# Share of C replaced by Ge as a route to a target shear modulus in C (diamond)

Calculations with PET-OMAD-S in UPET are used to find the share of C replaced by Ge at which C (diamond) has a shear modulus of 148.8 GPa. A deviation of up to 20.0 GPa is accepted. The available settings are 0, 25, 50, 87.5 and 100 %, and no others can be run.

The search starts at 87.5 %. The result is 43.2 GPa. The result is too low, but a single run does not show the direction. The next run, at 25 %, gives 221.0 GPa. A linear estimate from the last two runs points to about 50 %. The closest setting on offer is 50 %. It gives 141.7 GPa. That meets the target within the tolerance, so the search finishes with three runs.